### Screening crystals of two elements by density

We search 13 crystals of two elements for a density of 7.0 g/cm³, with a tolerance of 0.2 g/cm³. Candidates are calculated one by one using LDA in CP2K. The following table gives the known mean atomic mass for each candidate.

| candidate | structure | mean atomic mass (u) |
|---|---|---|
| ZrP2 | P6/mmm | 51.1 |
| Ni3O4 | Fd-3m | 34.3 |
| FeSb2 | Pnnm | 99.8 |
| SiSn | rock salt | 73.4 |
| SiGe | P-6m2 | 50.4 |
| Ga2O3 | R-3c | 37.5 |
| Ge3P4 | P31c | 48.8 |
| Ca3Al | Fm-3m | 36.8 |
| Bi2Se3 | Pnma | 131.0 |
| CdP4 | P2_1/c | 47.3 |
| Cu2O | antifluorite | 47.7 |
| CdSb | Pbca | 117.1 |
| TiC | WC type | 29.9 |

Among crystals of two elements, a higher mean atomic mass has mostly gone with a higher density in earlier results. The search uses this to choose candidates. For Bi2Se3, the first candidate, the calculation gives 8.0 g/cm³. The value is too high. CdSb, with a lower mean atomic mass of 117.1 u, comes next and gives 7.0 g/cm³. This crystal is the one that was looked for, and the search ends.